# Finding the share of In replaced by Ga at which InN (zinc blende) reaches a wanted density

We look for the share of In replaced by Ga at which InN (zinc blende) has a density of 6.64 g/cm³ (to within 0.04 g/cm³), using PBE in VASP. Runs can be performed at 0, 25, 50, 75 and 100 %, but not at any intermediate setting.

Our first run is at 50 % and gives 6.39 g/cm³. The result falls short of the target, and with one point the direction is unclear. At 100 % we obtain 5.91 g/cm³. A straight line through the last two runs reaches the target at about 24 %. The nearest available setting, 25 %, gives 6.54 g/cm³. Going further in the same direction, to 0 %, yields 6.64 g/cm³. That result meets the target of 6.64 g/cm³ within the tolerance, and we stop after four runs.